Finding the share of Ag replaced by Pd that gives Ag (fcc) a target bulk modulus

Which share of Ag replaced by Pd brings the bulk modulus of Ag (fcc) to 83.99 GPa, within 3.00 GPa? Calculations with MACE-MPA-0 in MACE 0.3.16 can answer this. It should be said that the calculations are restricted to 0, 25, 50, 75 and 100 %.

At 50 %, the calculation gives 105.83 GPa. Because the result is too high and the trend is not yet known, I ran a second calculation at 25 %. The result was 100.24 GPa.

That moved toward the target without reaching it. Continuing in the same direction to 0 % gave 82.46 GPa. This meets the target within the tolerance. The search is complete after three runs.